Finding the strain along [001] under uniaxial stress that gives CsAu (CsCl type) a target mean nearest-neighbour distance

The study seeks the strain along [001] under uniaxial stress at which CsAu (CsCl type) has a mean nearest-neighbour distance of 3.7772 Å, within 0.0020 Å. We run PBE in the unnamed plane-wave code to find it. Runs are available at -2.4, -1.2, 0, +1.2 and +2.4 % and at no other setting.

A first calculation at 0 % gives 3.7860 Å.

With the value too high, the study turns to the side that the physics favours, because stretching a crystal usually moves its atoms apart. It runs −1.2 % and obtains 3.7782 Å.

This falls inside the tolerance, and no further run is needed.